The volume per atom of FeNi3 (I4/mmm) was calculated with VASP 6.6.1 at the PBEsol level for several values of the biaxial strain in the (001) plane, until a value of 10.776 Å³ was reached within 0.020 Å³. Only the settings -2.4, -1.2, 0, +1.2 and +2.4 % could be sampled in the calculations.

A first run at 0 % gave 10.579 Å³.

The value obtained so far was too low. Since stretching a crystal usually gives it more volume, the search moved to +2.4 %, which gave 10.775 Å³.

This is within the tolerance, and the search was therefore ended.